**Biaxial strain in the (0001) plane as a control on the volume per atom of BN (P-6m2)**

Calculations with r2SCAN+rVV10 in VASP are used to determine the biaxial strain in the (0001) plane at which BN (P-6m2) has a volume per atom of 8.93 Å³, to within 0.03 Å³. It should be kept in mind that the calculations were restricted to 0, +1, +2 and +3 %.

The first run, at 0 %, gives 8.74 Å³. The current value is too low, and the physics offers a clear guide here: stretching a crystal usually gives it more volume. Following this, the search turns to +1 %, where the value is 8.92 Å³. With the result now inside the tolerance, the search ends. It required two runs in all.